## Selecting from crystals that contain niobium by density of states near the Fermi level

The question was which of 10 crystals that contain niobium had a density of states near the Fermi level of 1.232 states/eV per atom, within 0.040 states/eV per atom. The density of states near the Fermi level was calculated for one candidate at a time with r2SCAN in the unnamed plane-wave code.

For each candidate, the volume per atom from earlier calculations is collected in the table below.

| candidate | structure | volume per atom (Å³) |
|---|---|---|
| TaNb2VC4 | I-4m2 | 10.72 |
| HfTa2Nb2N5 | I4/mmm | 10.94 |
| ZrNb | Cmmm | 20.17 |
| NbCu2 | Immm | 13.70 |
| NbCoMo | Ima2 | 14.61 |
| Ta2Nb3 | R-3m | 18.02 |
| NbCo2Mo | Cmmm | 13.21 |
| HfNb2CN2 | I4/mmm | 11.27 |
| Nb2WCN2 | Amm2 | 10.79 |
| Ba2NbBiO6 | P4/mmm | 15.80 |

For crystals that contain niobium, a larger volume per atom had mostly coincided with a higher density of states near the Fermi level in earlier results, so candidates were selected with this in mind.

1. The first candidate was ZrNb, whose density of states near the Fermi level came out as 1.678 states/eV per atom.
2. To bring the value down, the search moved to a smaller volume per atom: Ta2Nb3, with 18.02 Å³, gave 1.246 states/eV per atom.

This crystal therefore matched the target of 1.232 states/eV per atom, and the search was complete after two runs.